Calculations with SCAN in GPAW serve to find the strain along [001] under uniaxial stress at which the transverse strain of AlAs (zinc blende) equals 0.85 % within 0.08 %. Runs could be performed at -2.4, -1.2, +1.2 and +2.4 % and at no other settings.

Starting at -1.2 %, the result is 0.40 %. The result is too low, and because a crystal that is stretched in one direction usually shrinks across it, the search moves to -2.4 %, where the value is 0.80 %. The search ends at -2.4 %, whose value of 0.80 % meets the target, after two runs.